This search seeks the strain along [001] under uniaxial stress for which the volume per atom of ZrTi2TaVN5 (Imm2) equals 10.19 Å³ within 0.01 Å³. All runs are SevenNet-0 calculations in SevenNet. Only the settings -4.5, -3, -1.5 and 0 % are available for calculation.

Starting at 0 %, the result is 10.30 Å³. The search has so far given a value that is too high. We used the fact that stretching a crystal usually gives it more volume to choose the next setting. That setting is −3 %. The result is 10.22 Å³.

From a straight line through the last two results, the target lies at about −4.1 %. The next run is at −4.5 % and gives 10.17 Å³. The search ends without a setting that meets the tolerance. The two neighbouring settings −4.5 % and −3 % bracket the target of 10.19 Å³. Their results both lie outside the tolerance. The closest result is 10.17 Å³, obtained with −4.5 %. Interpolating linearly between them gives about −3.9 %.

The following table gives every run described above, in the order of execution.

```json
[
  {"strain (%)": 0, "volume per atom (Å³)": 10.30},
  {"strain (%)": -3, "volume per atom (Å³)": 10.22},
  {"strain (%)": -4.5, "volume per atom (Å³)": 10.17}
]
```